The aim was to find, among 12 crystals that contain cadmium, one whose shear modulus is 35.4 GPa to within 0.7 GPa. I used PET-OMAD-S in UPET and calculated one candidate at a time. I start from the volumes per atom obtained in earlier calculations, which the table below gives for each candidate.

| candidate | structure | volume per atom (Å³) |
|---|---|---|
| Zn3CdHgTe5 | Cc | 30.404 |
| InCdPS | R3m | 25.126 |
| Zn5CdS6 | P3m1 | 20.093 |
| Zn2Cd3Se2S3 | R3m | 23.765 |
| Zn4Cd2Hg2P4Br3Cl | Fmm2 | 25.390 |
| Mg2CdPt | P6_3/mmc | 19.156 |
| AlGaCdS4 | I-4 | 22.105 |
| Cd3HgTe2Se2 | Pm | 31.244 |
| Al2CdAg5 | Pmm2 | 16.576 |
| BeCd2Te2S | I-4m2 | 26.694 |
| Ca3Cd2Hg | P-3m1 | 26.352 |
| KCdBi | P4/nmm | 32.821 |

I relied on a trend seen in earlier results for crystals that contain cadmium: where the volume per atom is larger, the shear modulus mostly falls.

I started with Zn4Cd2Hg2P4Br3Cl, which gives 14.9 GPa.

That is too low, so I turned next to a crystal with a smaller volume per atom: Al2CdAg5, whose volume per atom is 16.576 Å³. It gives 35.6 GPa.

This crystal meets the target of 35.4 GPa, and I ended the search here.